Finding the biaxial strain in the (10-10) plane at which CdAuSn2 (P-3m1) reached the strain normal to the plane we wanted

The question was at which biaxial strain in the (10-10) plane the strain normal to the plane of CdAuSn2 (P-3m1) would reach -1.82 %, within 0.40 %, and we answered it with PBEsol calculations in SIESTA 5.4.2. Only the settings -3, -1.5, +1.5 and +3 % are admissible for the calculations.

Our first try was at -3 %, which came out at 4.14 %. Since a crystal that is stretched in a plane usually gets thinner across it, and our value was too high, we went to -1.5 % next. It came out at 2.10 %. Joining the last two results with a straight line pointed to about +1.4 % for the target. The run at +1.5 %, the nearest available setting, gave -1.77 %. That was within the tolerance, so we stopped there.